Target minimum direct gap of NaAs3H2O9 (P-1) and the corresponding biaxial strain in the (001) plane

This memo sets out a search for the biaxial strain in the (001) plane giving NaAs3H2O9 (P-1) a minimum direct gap of 2.577 eV within 0.007 eV, using LDA calculations in CP2K. The crystal structures were relaxed beforehand with PBEsol. The settings that can be calculated are -1, -0.5, 0, +0.5 and +1 %. Values in between cannot be run.

The initial run was made at 0 % and gave 2.653 eV. This is too high, and a single run does not show which way to go, so a second run was made at -0.5 %. It gives 2.686 eV.

A straight line through the last two runs suggests +1.15 %. The nearest setting that can be used is +1 %, giving 2.581 eV. This is within tolerance of the target, so the search ends after three runs.